In this section I try to find which of 14 crystals of space group Cm that contain sulfur has a mean nearest-neighbour distance of 2.667 Å to within 0.010 Å, calculating the mean nearest-neighbour distance of one candidate after another with PET-MAD-S 1.6 in UPET 0.3.1. The table below lists the known mean atomic mass of all the candidates.

```json
[
  {"candidate": "Ag10P2S8I3Cl", "mean atomic mass (u)": 75.55},
  {"candidate": "AlGaS3", "mean atomic mass (u)": 38.58},
  {"candidate": "Mg4Zn2CdHgS8", "mean atomic mass (u)": 49.84},
  {"candidate": "Ge3Sb2Te3S3", "mean atomic mass (u)": 85.49},
  {"candidate": "Be6Te5S", "mean atomic mass (u)": 60.34},
  {"candidate": "Zn3Cd2SeS4", "mean atomic mass (u)": 62.82},
  {"candidate": "Zn3Cd5Te2Se2S4", "mean atomic mass (u)": 81.22},
  {"candidate": "Zn3Te2S", "mean atomic mass (u)": 80.57},
  {"candidate": "Zn10TeSe8S", "mean atomic mass (u)": 72.26},
  {"candidate": "ZnAg2SnSe3S", "mean atomic mass (u)": 83.60},
  {"candidate": "Zn4CdSeS4", "mean atomic mass (u)": 58.11},
  {"candidate": "MgCdS2", "mean atomic mass (u)": 50.21},
  {"candidate": "Hg10TeSe8S", "mean atomic mass (u)": 139.87},
  {"candidate": "ZnHg2SeS2", "mean atomic mass (u)": 101.61}
]
```

Earlier results for crystals of space group Cm that contain sulfur show that those with a higher mean atomic mass mostly also have a larger mean nearest-neighbour distance, and this trend was used to guide the choice of candidates. I started with ZnHg2SeS2, and its mean nearest-neighbour distance comes out as 2.435 Å. The result is too low, which points to a higher mean atomic mass. The next candidate is therefore Hg10TeSe8S, with a mean atomic mass of 139.87 u, and it gives 2.665 Å. Since this result lies within the tolerance, this crystal is the one being looked for, and the search was complete after two runs.